Search over pressure for a target density in H3SeC4 (P2_1/c)

The following runs, performed with rVV10 in the unnamed plane-wave code, seek the pressure that brings the density of H3SeC4 (P2_1/c) to 2.425 g/cm³, with a tolerance of 0.030 g/cm³. Calculations are available only at the following settings: 0, 1.5, 3 and 6 GPa.

Starting at 0 GPa, the value obtained is 2.245 g/cm³.

So far the result is too low. It is known that pressure raises the density. The search therefore moves to 1.5 GPa, which yields 2.442 g/cm³.

The deviation from the target is within the tolerance, and the search stops here.

By interpolation between the results, the setting for exactly 2.425 g/cm³ is estimated at about 1.37 GPa.